## Matching a prescribed minimum direct gap within a set of crystals that contain zirconium

I want to find, among 12 crystals that contain zirconium, one with a minimum direct gap of 0.57 eV, within 0.10 eV. I compute the candidates one after another with PBE in VASP.

Known values of the mean nearest-neighbour distance, from earlier calculations, for each candidate:

```json
[
  {"candidate": "Sr3ZrSn2O9", "structure": "Cmmm", "mean nearest-neighbour distance (Å)": 2.22},
  {"candidate": "ZrGeO4", "structure": "P-4m2", "mean nearest-neighbour distance (Å)": 1.96},
  {"candidate": "ZrHfSi2O8", "structure": "P422", "mean nearest-neighbour distance (Å)": 1.77},
  {"candidate": "ZrSiO4", "structure": "Fmmm", "mean nearest-neighbour distance (Å)": 1.74},
  {"candidate": "Zr2HfTiSe8", "structure": "Amm2", "mean nearest-neighbour distance (Å)": 2.58},
  {"candidate": "ZrTi3O8", "structure": "P3m1", "mean nearest-neighbour distance (Å)": 1.83},
  {"candidate": "Sr2ZrHfO6", "structure": "P4/mcc", "mean nearest-neighbour distance (Å)": 2.20},
  {"candidate": "ZrHfO4", "structure": "P2_1", "mean nearest-neighbour distance (Å)": 2.09},
  {"candidate": "ZrSiO4", "structure": "P2", "mean nearest-neighbour distance (Å)": 1.72},
  {"candidate": "CaZrO3", "structure": "cubic perovskite", "mean nearest-neighbour distance (Å)": 2.24},
  {"candidate": "ZrSiGe2O8", "structure": "P-1", "mean nearest-neighbour distance (Å)": 1.87},
  {"candidate": "ZrTiS4", "structure": "Pmmn", "mean nearest-neighbour distance (Å)": 2.42}
]
```

For crystals that contain zirconium, earlier results show the mean nearest-neighbour distance and the minimum direct gap mostly moving in opposite directions: a larger mean nearest-neighbour distance, a smaller minimum direct gap. I choose the candidates with this in mind.

Run 1: ZrTiS4, with a minimum direct gap of 0.73 eV.

The last value is too high. I continue with Zr2HfTiSe8, whose mean nearest-neighbour distance of 2.58 Å is larger, and get 0.57 eV.

This is the crystal sought. The search is complete.